For Al2AsP (R3m), which strain along [0001] under uniaxial stress gives a mean nearest-neighbour distance of 2.398 Å within 0.001 Å? Calculations with MS2 in GPAW answer this. Results can be obtained only for -0.5, 0, +0.5 and +1 %.

At +1 %, the first calculation gives 2.402 Å. The value so far is too high. Since stretching a crystal usually moves its atoms apart, the next setting is 0 %. It gives 2.394 Å. A straight line through the last two runs reaches the target at about +0.50 %. The nearest available setting is +0.5 %. It gives 2.398 Å. This is within the tolerance. The search ends after three runs.

The runs above are summarized in the table below, oldest first.

| strain (%) | mean nearest-neighbour distance (Å) |
|---|---|
| 1 | 2.402 |
| 0 | 2.394 |
| 0.5 | 2.398 |